The band gap of AlGa4As5 (I-4) should come to 1.198 eV, within 0.010 eV. The question is which biaxial strain in the (001) plane achieves this. Runs with r2SCAN in VASP 6.6.1 are used to find out. Only 0, +0.5, +1 and +1.5 % can be used. Other settings are not available for runs.

First run: at 0 %, the value is 1.283 eV. The first run used the setting at one end of the range. Its value was too high. Only settings on one side remain. The next run uses +0.5 %. It gives 1.202 eV. Result at +0.5 %: 1.202 eV. It meets the target. The search needed two runs.